### Searching nitrogen-doped crystals that contain oxygen for a given substitution energy

Which of 11 nitrogen-doped crystals that contain oxygen has a substitution energy of 4.915 eV, within 0.100 eV? To answer this, the candidates are calculated one at a time with PBEsol in VASP.

Below, the change in volume per atom of each candidate is given. All values stem from earlier calculations.

<table>
<tr><th>candidate</th><th>crystal structure</th><th>defect</th><th>change in volume (%)</th></tr>
<tr><td>VPbO3</td><td>P4mm</td><td>N-doped, cell of 30 atoms</td><td>−1.51</td></tr>
<tr><td>Al3GaO6</td><td>R3</td><td>N-doped, cell of 40 atoms</td><td>0.63</td></tr>
<tr><td>SnO2</td><td>rutile</td><td>N-doped, +2% biaxial strain in the (001) plane, cell of 24 atoms</td><td>0.48</td></tr>
<tr><td>ZrO2</td><td>P4_2/mnm</td><td>N-doped, cell of 24 atoms</td><td>0.85</td></tr>
<tr><td>LiAsO3</td><td>R-3</td><td>N-doped, cell of 40 atoms</td><td>0.65</td></tr>
<tr><td>La2O3</td><td>C2/m</td><td>N-doped, −1% biaxial strain in the (11-20) plane, cell of 30 atoms</td><td>0.51</td></tr>
<tr><td>ZnCuO2</td><td>P3m1</td><td>N-doped, cell of 36 atoms</td><td>−0.35</td></tr>
<tr><td>HfZn2O4</td><td>spinel</td><td>N-doped, cell of 28 atoms</td><td>0.13</td></tr>
<tr><td>Cu7AgO4</td><td>P2/m</td><td>N-doped, cell of 24 atoms</td><td>−0.35</td></tr>
<tr><td>BaZrO3</td><td>I4/mcm</td><td>N-doped, cell of 30 atoms</td><td>0.62</td></tr>
<tr><td>TiO2</td><td>P4_2/mnm</td><td>N-doped, cell of 24 atoms</td><td>0.67</td></tr>
</table>

Among nitrogen-doped crystals that contain oxygen, the change in volume per atom and the substitution energy mostly rise together. So a larger change in volume per atom points to a higher substitution energy. This guides the next choice.

The first candidate is N-doped La2O3. Its substitution energy comes out as 5.346 eV.

This is too high. So the next candidate should have a smaller change in volume per atom. It is N-doped HfZn2O4, with a change in volume per atom of 0.13 %. It gives 4.880 eV.

So this crystal meets the target of 4.915 eV. The search stops.